The question is which of 8 crystals of three elements has a band gap of 0.47 eV, to within 0.09 eV. The band gap is calculated for one candidate at a time with r2SCAN in VASP 6.6.1. Below, for each candidate, is its mean atomic mass, which is known beforehand.

| candidate | mean atomic mass (u) |
|---|---|
| Hf2Ta3N5 (Amm2) | 97.0 |
| NaInS2 (R-3m) | 50.5 |
| GaIn3Te4 (I422) | 115.6 |
| YAsO4 (I4_1/a) | 38.0 |
| Cu3BiTe4 (C2/m) | 113.8 |
| Si2Ge7Sn3 (Cm) | 76.7 |
| Ga5In2As7 (Cm) | 78.8 |
| Na6PbO5 (I4mm) | 35.4 |

For crystals of three elements, earlier data show a smaller band gap mostly accompanying a higher mean atomic mass. That trend informs which candidate comes next.

Starting with Hf2Ta3N5: 0.00 eV.

Too low. Moving to a lower mean atomic mass, we try Ga5In2As7 (78.8 u), which gives 0.51 eV.

This crystal is the one sought, and the search ends.